The aim was to identify the biaxial strain in the (001) plane at which ScInN2 (C2/m) has a maximum zone-centre phonon frequency without LO shift of 627.18 cm⁻¹, within 1.00 cm⁻¹. To this end, PET-MAD-S 1.6 calculations were carried out with UPET. Only the settings -2.25, -1.5, -0.75 and 0 % could be sampled in the calculations.

The first calculation, performed at 0 %, yielded 612.21 cm⁻¹.
The first run was performed at an end of the range of settings and fell short of the target. The remaining candidates therefore lay on one side only, and the calculation was repeated with -1.5 %, giving 627.06 cm⁻¹.
This is within the tolerance, and the search was therefore ended.